Target: a mean nearest-neighbour distance of 2.44 Å ± 0.03 Å, among 14 crystals that contain silicon. Each mean nearest-neighbour distance is calculated individually with PET-OMat-S in UPET 0.3.1.

The candidates and their known mean atomic masses are listed here.

| candidate | mean atomic mass (u) |
|---|---|
| SrZnSi (P6_3/mmc) | 60.4 |
| Co2SiGe (P2_1) | 54.6 |
| TaNbV2Si4 (Pmmm) | 61.0 |
| Si2C (I4/mmm) | 22.7 |
| CoPtSiGe (P2_1/m) | 88.7 |
| HfSiO4 (P4/mmm) | 45.1 |
| Fe2Si (P-3m1) | 46.6 |
| Y2Si2O7 (C2/m) | 31.5 |
| FeNiSi4 (P4/mmm) | 37.8 |
| FeNiSi2 (P2_1) | 42.7 |
| Si14GeC (P3m1) | 29.9 |
| Co7PtSiGe7 (Cm) | 71.5 |
| BeSiN2 (P-6m2) | 16.3 |
| Hf5TaSi2C4 (P-3m1) | 98.1 |

The choice of candidate follows a trend seen in earlier results for crystals that contain silicon: a higher mean atomic mass mostly comes with a larger mean nearest-neighbour distance. For SrZnSi, the first candidate, the calculated mean nearest-neighbour distance is 2.78 Å. Since the value is too high, we choose Y2Si2O7, whose mean atomic mass is lower at 31.5 u. The result is 1.76 Å. Joining the last two results by a straight line gives a mean atomic mass of about 50.8 u. Co2SiGe, with 54.6 u, is nearest among those left and yields 2.34 Å. No untried candidate has a mean atomic mass between 54.6 u and 60.4 u, which is where the results and the search rule place the wanted crystal. The search therefore stops after three runs. Of all results, the one for Co2SiGe came closest, at 2.34 Å.